**Matching a desired density across crystals of two elements**

The aim was to identify, among 13 crystals of two elements, a crystal whose density is 3.237 g/cm³ to within 0.200 g/cm³, with each candidate calculated in turn by vdW-DF2 in VASP. The following table lists the mean atomic mass, already known, for each of the candidates.

| candidate | structure | mean atomic mass (u) |
|---|---|---|
| Cu2O | Pn-3m | 48 |
| SiC | zinc blende | 20 |
| LaBi | rock salt | 174 |
| SnS2 | CdI2 type | 61 |
| ScF3 | ReO3 type | 25 |
| WC | WC type | 98 |
| YSb | rock salt | 105 |
| BeTe | zinc blende | 68 |
| BaS | rock salt | 85 |
| GaP | wurtzite | 50 |
| NaI | rock salt | 75 |
| ScS | rock salt | 39 |
| CaCl2 | rutile | 37 |

Among crystals of two elements, a higher mean atomic mass has mostly gone with a higher density in earlier results, and the choice of candidates is guided by this.

1. A first calculation for LaBi gives 7.203 g/cm³.
2. The value lies above the target, and the next candidate, YSb, has a lower mean atomic mass of 105 u. It yields 5.434 g/cm³.
3. As the result is too high, NaI was taken next because of its lower mean atomic mass, 75 u, and it gives 3.512 g/cm³.
4. On a linear estimate, the target should be met at a mean atomic mass near 71 u. BeTe, with a mean atomic mass of 68 u, is the nearest of the remaining crystals and gives 4.706 g/cm³.
5. The value for BeTe departs further from the target, against the expected trend, so the mean atomic mass is evidently not the only factor. With the result above the target, we turned to GaP, whose mean atomic mass of 50 u is lower, and found 3.752 g/cm³.
6. On a linear estimate from the two most recent results, the target corresponds to a mean atomic mass near 40 u. The closest remaining candidate is ScS, at 39 u. Its result is 3.357 g/cm³.

The search therefore ends with this crystal, which is the one that was sought.